To establish the pressure that gives FeNiPdPt (Pmmm) a lattice parameter b of 3.8450 Å, within 0.0040 Å, a series of PBE calculations is run in VASP. Calculations are available only at 0, 4, 8 and 16 GPa.

The first run, at 16 GPa, gives 3.7608 Å. Pressure usually shortens the lattice parameters, as is known. As the value so far is too low, the search continues with 8 GPa, which produces 3.7983 Å. A linear estimate from the last two runs places the target at about -2.0 GPa. The run is made at 0 GPa, the nearest available setting, and gives 3.8433 Å. With this result inside the tolerance, the search is complete after three runs.

The following table gives all runs in the order in which they were made.

```
pressure (GPa)   b (Å)
16              3.7608
8               3.7983
0               3.8433
```